Here the question is which of 14 crystals that contain oxygen gives a density of 8.823 g/cm³. A deviation of 0.200 g/cm³ is allowed. The density is calculated candidate by candidate, using vdW-DF-C09 in SIESTA 5.4.2.

The table below shows the known mean atomic mass of each candidate.

```
candidate                  mean atomic mass (u)
Li2TaNbO6 (R-3)                              38
NaTaO3 (cubic perovskite)                    50
LaTa2AlO8 (Cm)                               55
CaCo2O6 (P-31m)                              28
NbCuO3 (R-3c)                                41
Ca2TaBiO6 (P2_1/c)                           57
Ba2RuPbO6 (P4/mmm)                           68
BaTiO3 (R3m)                                 47
VInSi2O8 (I-4m2)                             29
SrIrO3 (cubic perovskite)                    66
NbFeO4 (I-4m2)                               35
BaSbO3 (R-3)                                 61
ZnHgO2 (P3m1)                                74
RuO2 (rutile)                                44
```

Among crystals that contain oxygen, a higher mean atomic mass mostly goes with a higher density. Earlier results show this. We use it to pick the next candidate. NaTaO3 is calculated first. The result is 6.779 g/cm³. The value falls short. So the search moves to a higher mean atomic mass. Next is ZnHgO2, with 74 u. It yields 8.637 g/cm³. That is close enough to 8.823 g/cm³. So this crystal is the answer. It took two runs.